The question is at what share of S replaced by N the volume per atom of ScS (rock salt) equals 14.15 Å³, give or take 0.30 Å³. Each run is a PBEsol calculation in Quantum ESPRESSO 7.5. The choice is limited to 0, 25, 50, 75 and 100 %. Settings in between can't be run.

At 75 %, the result is 12.61 Å³. That is too low. One run alone does not tell which way to go, so the next is at 25 %. It gives 15.59 Å³.

A straight line through the last two runs reaches the target at about 49 %. The nearest available setting is 50 %, which gives 14.13 Å³. This meets the target, and we stop.